Selecting among crystals that contain antimony a crystal with a prescribed minimum direct gap

Using WC in Elk 10.4.9, the minimum direct gap is calculated for one candidate after another, in order to find which of 12 crystals that contain antimony reaches 0.579 eV within 0.080 eV. The crystal structures had been relaxed with r2SCAN before these calculations. The candidates are listed below together with their known mean atomic mass.

| candidate | mean atomic mass (u) |
|---|---|
| LiZnSb (P6_3mc) | 65 |
| Al3Sb2As (I-4m2) | 67 |
| Al3Sb2As (P3m1) | 67 |
| NaLi2Sb (Heusler) | 40 |
| SbO2 (C2/c) | 51 |
| CuSiSbS (R3m) | 61 |
| BSb (zinc blende) | 66 |
| Ba2AgSb (Heusler) | 126 |
| Cs3Sb (Fm-3m) | 130 |
| B3Sb2As (Imm2) | 58 |
| SbF3 (Fm-3m) | 45 |
| LiMgSb (P6_3mc) | 51 |

Among crystals that contain antimony, the minimum direct gap has in earlier results mostly fallen as the mean atomic mass rises, and the search is guided accordingly.

1. Starting with Al3Sb2As (I-4m2), the calculated minimum direct gap is 0.857 eV.
2. Since the value is too high, a candidate with a higher mean atomic mass is chosen, namely Ba2AgSb (126 u). The calculation gives 0.603 eV.

The search is thus complete: this crystal meets the requirement within the tolerance.